### Screening crystals that contain hafnium for a required formation energy

The task is to find which of 8 crystals that contain hafnium has a formation energy of -1.39 eV/atom, within 0.09 eV/atom. The formation energy is computed with PBE in Quantum ESPRESSO, one candidate at a time.

For each candidate the mean atomic mass is known in advance. The values are as follows.

```
candidate  structure  mean atomic mass (u)
Hf4AlN3     P6_3/mmc                    98
HfSi2SnO8      I-4m2                    40
Zr3Hf2O10       R-3m                    53
Hf3Nb2N5        R-3m                    79
HfVAlC         P-6m2                    67
Hf3P2S3        P-62m                    87
BaSrHf2O6      Fm-3m                    68
Li2HfF6        P-31m                    34
```

Earlier results for crystals that contain hafnium show that those with a higher mean atomic mass mostly have a higher formation energy. We use this to guide the choice of the next candidate.

1. First up is Li2HfF6, with a calculated formation energy of -3.48 eV/atom.
2. The result falls short, so we pick Hf3Nb2N5, with a higher mean atomic mass of 79 u. Its result is -1.43 eV/atom.

That meets the requirement, and this crystal is the one the search was after. The search took two runs.